## Finding the right strain along [001] under uniaxial stress for a chosen transverse strain in Mg2SiSnN4 (I-4)

The goal is a transverse strain of -0.558 % for Mg2SiSnN4 (I-4), give or take 0.060 %. The question is what strain along [001] under uniaxial stress gets there. We use LDA calculations in CP2K 2026.2 to find out. Runs were possible at a fixed set of settings only. These were -1.6, -0.8, +0.8 and +1.6 %.

We start at -0.8 %. The result is 0.326 %.
The search tries +1.6 % next and gets -0.600 %. The reason for this choice is simple. The value was too high, and a crystal that is stretched in one direction usually shrinks across it.
The target is reached, and the search ends after two runs.
To hit -0.558 % exactly, the setting would be roughly +1.491 %, judging by interpolation between the runs.